### Finding the strain along [001] under uniaxial stress that gives Ba2ZrPbO6 (P4/mmm) its wanted minimum direct gap

Which strain along [001] under uniaxial stress gives Ba2ZrPbO6 (P4/mmm) a minimum direct gap of 0.84 eV, within 0.02 eV, is the question here, and calculations with PBEsol in VASP settle it. We restrict the runs to -1, 0, +1 and +2 %, and no intermediate settings are computed.

The search starts at 0 %, where the result is 0.89 eV.

The value lies above the target. One run alone does not reveal the direction, so we try +2 % next and obtain 0.66 eV.

Since the runs at 0 % and +2 % bracket the target, we try +1 %, which lies between them, and obtain 0.77 eV.

The search ends without a match. Settings 0 % and +1 % bracket the target of 0.84 eV, yet both miss it by more than the tolerance. The nearer result belongs to 0 %, at 0.89 eV, and a straight line through the two results crosses the target at about +0.4 %.